The pressure that gives Pd (fcc) a chosen Fermi velocity

The target is a Fermi velocity of 2.98 ×10⁵ m/s for Pd (fcc), within 0.01 ×10⁵ m/s. The setting to vary is pressure. Each run uses r2SCAN in VASP 6.6.1. The settings at which a calculation may be performed are restricted to 0, 1.5, 3 and 6 GPa.

The first run is at 0 GPa. It gives 2.92 ×10⁵ m/s.

The first run used a setting at one end of the range. Its result was too low. Only settings on one side remain. The next run uses 1.5 GPa. It gives 2.95 ×10⁵ m/s.

A linear estimate from the last two runs points to about 3.0 GPa. The run at 3 GPa is the nearest possible. Its value is 2.98 ×10⁵ m/s.

The value is close enough to the target. No further runs are needed.